To find the biaxial strain in the (001) plane that brings the volume per atom of SrZrO3 (Pnma) to 14.31 Å³ (within 0.02 Å³), I ran a series of SevenNet-l3i5+D3(BJ) calculations with SevenNet. You can't pick an arbitrary value here. Runs are possible only at 0, +0.75, +1.5 and +2.25 %.

The run at 0 % is the starting point, and it yields 14.07 Å³.

The value so far is too low. Since stretching a crystal usually gives it more volume, the next setting to try is +1.5 %, and that gives 14.31 Å³. That meets the target within the tolerance, and the search ends here.